### Finding the pressure at which BaS (rock salt) reaches a target mean nearest-neighbour distance

To find the pressure that gives BaS (rock salt) a mean nearest-neighbour distance of 3.156 Å (within 0.002 Å), I ran a series of PBEsol calculations in VASP. The set of settings is fixed at 0, 0.5, 1 and 1.5 GPa, and runs outside that set are not possible.

I started at 0 GPa, which gives 3.166 Å. The value so far is too high. Since pressure usually brings the atoms closer together, the next setting to try is 0.5 GPa, which gives 3.155 Å. That is within tolerance of the target, so the search stops here.